### Picking out one of the crystals that contain oxygen by its density

The aim is to find, among 10 crystals that contain oxygen, a crystal whose density is 7.1 g/cm³ to within 0.1 g/cm³. Each candidate is calculated in turn with PBE using VASP 6.6.1.

The mean atomic mass is already known for every candidate and is listed below.

| candidate | structure | mean atomic mass (u) |
|---|---|---|
| Ge2TeO3 | P-4m2 | 53.5 |
| AlO | Pm-3m | 21.5 |
| GaBiO2 | Cmmm | 77.7 |
| Mg2SnO3 | R-3m | 35.9 |
| SrMg3O4 | I4/mmm | 28.1 |
| BiO4 | Pm-3m | 54.6 |
| SbTe2O3 | R-3m | 70.8 |
| SnO | Pmma | 67.4 |
| LiB4O2 | I4/mmm | 11.7 |
| ZnO | P6_3mc | 40.7 |

The choice of candidates is guided by earlier results for crystals that contain oxygen, in which a higher mean atomic mass has mostly gone together with a higher density. First up is ZnO, with a result of 5.5 g/cm³. The result is too low, so a crystal whose mean atomic mass is higher comes next. That is SnO (67.4 u), which gives 6.1 g/cm³. That is too low, so the next candidate should have a mean atomic mass that is higher: GaBiO2, with 77.7 u. It gives 7.1 g/cm³. This is the crystal we were looking for, so the search stops here.